A target density among crystals of three elements

Which of 12 crystals of three elements has a density of 4.2 g/cm³, to within 0.2 g/cm³? We calculate the density with rev-vdW-DF2 in CP2K, one candidate at a time. As a guide, the following table lists the mean atomic mass of each candidate, which is known beforehand.

```
candidate          mean atomic mass (u)
LiMgPd2 (Heusler)                  61.0
Si2SnC (Cm)                        46.7
Zr2HfN3 (P-3m1)                    67.2
Hf2AlC (P6_3/mmc)                  99.0
Ti2CuRu (P4/mmm)                   65.1
Zn3SnTe4 (P4/mmm)                 103.2
Si2GeSn (Pmm2)                     61.9
TiTaC2 (R3m)                       63.2
PtWTe4 (P2/m)                     148.2
ZrTaS4 (P2/m)                      66.7
BaPd2Bi2 (P4/mmm)                 153.6
Al2Cu5Pt (R-3m)                    70.8
```

The choice is guided by what earlier results show for crystals of three elements, namely that a higher mean atomic mass mostly comes with a higher density.

The search begins with TiTaC2, which gives 7.8 g/cm³. To bring the value down, we pick Si2SnC, whose mean atomic mass of 46.7 u is lower. This yields 4.4 g/cm³. So this crystal is the answer, matching 4.2 g/cm³ closely enough.